## Identifying, among crystals of space group I4_1/a, a crystal with the required volume per atom

There are 9 crystals of space group I4_1/a to choose from, and the aim is a volume per atom of 11.850 Å³, within 0.200 Å³. Each candidate's volume per atom is computed separately at the r2SCAN level in VASP.

The candidates, together with their mean atomic mass, already known, are set out below.

| candidate | mean atomic mass (u) |
|---|---|
| BaMoO4 | 50 |
| ZnAu2O4 | 75 |
| Mn2ZnO4 | 34 |
| ZnCu2O4 | 37 |
| ZrSnO4 | 46 |
| Mn2CdO4 | 41 |
| ZnAg2O4 | 49 |
| BaMoS4 | 60 |
| CaNi2O4 | 32 |

Earlier results for crystals of space group I4_1/a show that those with a higher mean atomic mass mostly have a larger volume per atom, and this guides the choice of candidate.

First in line is CaNi2O4, with a calculated volume per atom of 11.281 Å³. As the result falls short of the target, the next candidate should have a higher mean atomic mass. Mn2ZnO4, with 34 u, yields 10.724 Å³. With Mn2ZnO4, the value has moved in the wrong direction, so factors other than the mean atomic mass must play a part. The search goes on. As the result falls short of the target, the next candidate should have a higher mean atomic mass. ZnCu2O4, with 37 u, yields 9.703 Å³. The calculation for ZnCu2O4 runs counter to the rule of thumb and takes the result further from the target. Clearly, the mean atomic mass is not the whole story, and the search continues. To raise the result, a candidate with a higher mean atomic mass is needed, and Mn2CdO4 (41 u) is calculated next, giving 11.957 Å³. As the value lies within the tolerance of the target, this crystal is the one sought, found after four runs.